We seek, among 15 crystals of four elements, a crystal with a longitudinal speed of sound of 6.50 km/s. A deviation of 0.20 km/s is accepted. Each candidate is calculated separately with r2SCAN, using VASP 6.6.1. For each candidate, the volume per atom has already been calculated. We collect these values here.

```
candidate	volume per atom (Å³)
Ba2NbAlO6 (Fm-3m)	12.67
BaSrHf2O6 (P4/mmm)	14.13
GaBiSeO6 (P312)	12.07
Mg4SiSnO8 (F-43m)	10.35
ScAlGaN3 (P3m1)	9.71
SrCa2AsBr3 (P4/mmm)	31.65
Rb2TaNbO6 (Fm-3m)	13.19
Al4SbAs2P (P-42m)	23.78
Ca2NbAlO6 (Fm-3m)	11.28
Ga2BAsP2 (I-4m2)	17.88
Ga4SeC2S (I-4)	16.43
MgBeHg2Te4 (P3m1)	31.88
Cd2Sn2AsP3 (C2)	26.19
Al2In2SbAs3 (Pm)	27.14
HgPb2TeS2 (P3m1)	31.32
```

Among crystals of four elements, a larger volume per atom mostly goes with a lower longitudinal speed of sound. We use this to guide the search.

The starting candidate is Cd2Sn2AsP3. The value obtained is 4.55 km/s. This is too low. The next candidate should have a smaller volume per atom. We take Ga4SeC2S, with a volume per atom of 16.43 Å³. It gives 6.17 km/s. A linear estimate from the last two results points to a volume per atom near 14.44 Å³. The closest candidate left is BaSrHf2O6, with 14.13 Å³. Its value is 6.38 km/s. With this result the target is met. The search ends here.